Calculations with r2SCAN+D3(BJ) in VASP 6.6.1 are used to find the strain along [100] under uniaxial stress at which the band gap of Cd4TeSe2S (Pmm2) equals 0.897 eV to within 0.010 eV. All calculations start from structures relaxed earlier with r2SCAN. Only the settings -3, -1.5, 0, +1.5 and +3 % were available for the runs.

A first run is made at 0 % and gives 0.825 eV. The value is too low. Which way to move is not yet known from one run, so −1.5 % is tried next and gives 0.745 eV.

The last two runs, joined by a straight line, place the target at about +1.4 %. At +1.5 %, the nearest setting to that, the result is 0.894 eV. Here the tolerance is met, and the search stops after three runs in total.